### Step by step: screening sheets that contain molybdenum for their electron affinity

Which of 15 sheets that contain molybdenum has an electron affinity of 4.24 eV, within 0.06 eV? We calculate the electron affinity with LDA in GPAW, one candidate at a time.

Here is the mean nearest-neighbour distance for each candidate, as found in earlier calculations.

```
candidate                              form  mean nearest-neighbour distance (Å)
MoTe2         turned 180°, Te over a hollow                                 2.68
WMoSe3S                        single layer                                 2.44
MoTeS                              2 layers                                 2.49
MoS2                               3 layers                                 2.38
WMo3Se2S6                      single layer                                 2.39
CdMoTeO6                       single layer                                 1.84
HfNb2MoSe4S4                   single layer                                 2.47
W3MoSe2S6                      single layer                                 2.40
W3MoTe8                        single layer                                 2.68
Cu2MoS4                        single layer                                 2.23
MoSe2                              2 layers                                 2.50
WMo3Te8                        single layer                                 2.68
Mo2SeS3                        single layer                                 2.39
MoTeSe                             2 layers                                 2.57
MoSeS                          single layer                                 2.42
```

Earlier results tell us something helpful about sheets that contain molybdenum: those with a larger mean nearest-neighbour distance mostly have a smaller electron affinity. We let this guide the search.

First up is CdMoTeO6, for which we obtain 4.94 eV.

Too high. The next candidate should have a larger mean nearest-neighbour distance, so we take MoS2, at 2.38 Å, and get 4.56 eV.

We are above the target, so we go to MoTeS, whose mean nearest-neighbour distance of 2.49 Å is larger. This gives 5.19 eV.

The result for MoTeS moved away from the target, against the rule of thumb. So the mean nearest-neighbour distance is not all that counts, and we go on with the search. To bring the value down toward the target, we try MoTe2, with a larger mean nearest-neighbour distance of 2.68 Å. The result is 4.05 eV.

Since the value falls short, we look for a smaller mean nearest-neighbour distance. MoTeSe has 2.57 Å, and its result is 3.81 eV.

The rule of thumb did not hold for MoTeSe, whose result moved away from the target. Other things besides the mean nearest-neighbour distance play a role, so the search goes on. We are below the target, so we go to MoSe2, whose mean nearest-neighbour distance of 2.50 Å is smaller. This gives 4.22 eV.

This is within the tolerance of the target, so this crystal is the one we were looking for.